We want the lattice parameter b of Ge3SnS4 (Pmmm) to come to 5.498 Å, give or take 0.002 Å, and we look for the pressure that does this. Each run is an r2SCAN calculation in VASP. Keep in mind that runs are possible only at 0, 0.5, 1 and 1.5 GPa.

At 0 GPa, the starting point, the result is 5.511 Å. The current value is too high, and since pressure usually shortens the lattice parameters, we choose 0.5 GPa for the next run. It yields 5.497 Å. The target is met at 0.5 GPa, where the result is 5.497 Å. In all we needed two runs. Interpolated between the runs, exactly 5.498 Å corresponds to about 0.464 GPa.